## Selecting from crystals of space group I4mm that contain copper a crystal with a required bulk modulus

The question in this section is which of 10 crystals of space group I4mm that contain copper has a bulk modulus of 174.81 GPa, to within 4.00 GPa. The bulk modulus was calculated one candidate at a time with PET-OMat-S in UPET.

For each of the candidates, the formation energy is known from previous calculations. These values are given below.

```
candidate       formation energy (eV/atom)
Al6CuIrMo                           -0.173
BaAl3Cu                             -0.220
NiCu3Ru                              0.166
NiCuRu                               0.173
NiCu2AuSn2                          -0.085
Mn4FeCo4Ni4Cu3                       0.033
CoCu3Ag                              0.148
La4Al12CuAgAu2                      -0.568
HfTiCu2Ge2                          -0.440
Cu2AuPdSn2                          -0.183
```

Earlier results for crystals of space group I4mm that contain copper show that those with a higher formation energy mostly have a higher bulk modulus, and this was used to guide the choice of candidates.

The calculation for Cu2AuPdSn2, the first candidate, gives 93.40 GPa. The result falls short of the target, so NiCuRu was chosen for its higher formation energy (0.173 eV/atom). It gives 196.75 GPa. The last two results give a linear estimate of about 0.097 eV/atom for the formation energy. Among those left, CoCu3Ag comes nearest at 0.148 eV/atom, and its result is 134.78 GPa. Since the result is too low, I moved to NiCu3Ru, whose formation energy is higher at 0.166 eV/atom, and this gives 179.85 GPa. The search therefore ended without a match. On the basis of the results so far and the rule guiding the search, the crystal being sought should have a formation energy between 0.148 eV/atom and 0.166 eV/atom, yet none of the untried candidates falls within that range. The closest result was that of NiCu3Ru, at 179.85 GPa.